### Screening of crystals that contain antimony for band gap

Which of 11 crystals that contain antimony has a band gap of 0.490 eV, within 0.050 eV? The band gap is calculated for one candidate at a time with PBE+D3(BJ) in CP2K. Structural relaxation preceded the calculations and was done with PBEsol. Known values of mean atomic mass for the candidates are as follows.

| candidate | structure | mean atomic mass (u) |
|---|---|---|
| InBSbN | R3m | 65.35 |
| BiSbSe4 | P-6m2 | 107.77 |
| Mg6SbPN2 | P4/mmm | 32.66 |
| Ba6SbPN2 | P4/mmm | 100.47 |
| LiAgSb2F12 | R-3m | 36.64 |
| Al3Ga3Sb2P4 | Cm | 54.79 |
| BaNa4SrCd2Sb4 | Pm | 85.73 |
| Hg4Sb | R-3m | 184.82 |
| AlGa2SbAs2 | Pmn2_1 | 73.01 |
| Ga4InSbAs4 | R3m | 81.52 |
| Sr6SbPN2 | P4/mmm | 70.65 |

The choice is guided by earlier results for crystals that contain antimony, in which the band gap is mostly smaller where the mean atomic mass is higher. Al3Ga3Sb2P4 is taken first and gives 0.835 eV. To lower the result, Ga4InSbAs4, with a higher mean atomic mass of 81.52 u, is calculated next: 0.000 eV. A straight line through the last two results puts the target at a mean atomic mass of about 65.83 u. Of those left, InBSbN comes nearest (65.35 u) and gives 0.000 eV. The results so far and the search rule place the sought crystal at a mean atomic mass between 54.79 u and 65.35 u, but none of the remaining candidates falls in this range. The closest result, 0.835 eV, was obtained for Al3Ga3Sb2P4.